The share of K replaced by W at which K (bcc) attains a given density

The task is to find the share of K replaced by W that brings the density of K (bcc) to 1.34 g/cm³, within 0.90 g/cm³, with PBEsol calculations in VASP. Calculations are available only at 0, 50, 75 and 100 %.

The search starts at 75 %, which gives 14.15 g/cm³. Since the value is too high and one run leaves the direction open, the next run is at 100 %, giving 19.43 g/cm³. By a linear estimate from the last two runs, the target lies at about 14 %. The nearest setting, 0 %, yields 0.92 g/cm³. This is close enough to the target, and three runs suffice.